# Finding the biaxial strain in the (001) plane that gives TiAs (rock salt) a wanted mean nearest-neighbour distance

We want the mean nearest-neighbour distance of TiAs (rock salt) to be 2.509 Å, within 0.008 Å, and vary the biaxial strain in the (001) plane to get there. The calculations use optB88-vdW in CP2K. Possible runs are restricted to the settings -4.5, -3, -1.5 and 0 %.

At 0 % the result is 2.606 Å. Current value: too high. Because stretching a crystal usually moves its atoms apart, the search moves toward -3 %. Result: 2.527 Å. The value came closer but is still short of the target, so we continue to -4.5 % and get 2.488 Å. Settings -4.5 % and -3 % are neighbours, and their results bracket 2.509 Å. Neither is close enough. The nearest result comes from -3 % (2.527 Å). Linear interpolation puts the target near -3.7 %.